Which of the crystals that contain lutetium reaches the target shear modulus

Among 12 crystals that contain lutetium, we look for a shear modulus of 94.70 GPa, within 3.00 GPa, and run SevenNet-l3i5 in SevenNet 0.13.0 on one candidate at a time.

The following table collects the volume per atom of the candidates, taken from earlier calculations.

| candidate | structure | volume per atom (Å³) |
|---|---|---|
| Lu2Si2O7 | C2/m | 12.70 |
| LaLuAl2O6 | Fm-3m | 10.53 |
| LaLuAl2O6 | R3 | 10.78 |
| Li2Lu | cubic Laves | 22.16 |
| LuTaO4 | Pnc2 | 12.68 |
| CsRbLu2Se4 | P1 | 30.99 |
| LuYCu2 | Heusler | 20.23 |
| LuTa2InO8 | P2 | 12.62 |
| LuYO3 | P3m1 | 13.33 |
| Lu2AlGaB8 | Amm2 | 9.99 |
| LuScF6 | P2/m | 13.16 |
| LuYTa2O8 | P2 | 12.65 |

Earlier work on crystals that contain lutetium shows the shear modulus mostly falling as the volume per atom rises, so candidates with a larger volume per atom are expected to have a lower shear modulus. For LuScF6, the first candidate, we obtain a shear modulus of 41.56 GPa. Too low. The next candidate, Lu2AlGaB8, has a smaller volume per atom (9.99 Å³) and yields 101.36 GPa. From a linear estimate, the target lies at a volume per atom of about 10.34 Å³. Among the candidates left, LaLuAl2O6 (Fm-3m) is closest with 10.53 Å³, giving 118.67 GPa. The rule of thumb fails for LaLuAl2O6 (Fm-3m), whose result moves away from the target, showing that the volume per atom does not settle everything. The search proceeds. Since the value lies above the target, we choose a larger volume per atom and calculate Lu2Si2O7 (12.70 Å³), which gives 66.58 GPa. A linear estimate from the last two results suggests a volume per atom of about 11.53 Å³. Among those left, LaLuAl2O6 (R3) is closest with 10.78 Å³. Its result is 95.85 GPa. It is the crystal the search is after, so no further candidate is checked.